The minimum direct gap of CuAg2C3S3N3 (Cm) is to reach 3.47 eV, within 0.01 eV, by a suitable choice of biaxial strain in the (001) plane. Calculations with HSE06 in the unnamed plane-wave code find it. The search is restricted to 0, +1.2, +2.4 and +3.6 %, since no other settings can be run.

Start at 0 %: the result is 3.58 eV. An end setting was used first and its value is too high. Only one side is left to search, and +2.4 % comes next, with 3.47 eV. The result meets the target 3.47 eV within the tolerance, so no further run is needed.